My question here is simple: what shear strain between [0001] and [1-100] brings the band gap of GaN (wurtzite) to 2.74 eV, give or take 0.01 eV? To find out, I ran mTASK calculations in VASP. The atomic positions and cells had been relaxed with r2SCAN before I ran these calculations. The settings available to me were limited to 0, +1.5, +3 and +4.5 %.

The first calculation, at +4.5 %, comes out at 2.69 eV. Because I had started at an extreme setting and fallen short, there was only one direction left to go. I moved to +1.5 % and obtained 2.80 eV. Drawing a straight line through the last two results, I expect the target near +3.1 %. I ran the closest available setting, +3 %, and got 2.74 eV. This is within the tolerance, so the search is over.